Goal for LiF (rock salt): find the share of Li replaced by Na that gives a band gap of 10.637 eV, to within 0.060 eV. Runs are done in VASP at the G0W0@PBE level. Relaxation of the structures was done separately, with PBE, before the runs listed here. We can set up runs at 0, 25, 75 and 100 % and at no other setting.

At 100 % the result is 10.448 eV. Too low on the first run, which already used an extreme setting. The remaining choices all lie on one side. Trying 25 %: 11.909 eV. With the target bracketed by 25 % and 100 %, 75 % is tried and gives 10.743 eV. No setting meets the tolerance. The target of 10.637 eV lies between the results of 75 % and 100 %, which are neighbours, but neither is close enough. Closest is 75 %, at 10.743 eV. A straight line between the two results reaches the target at about 84 %.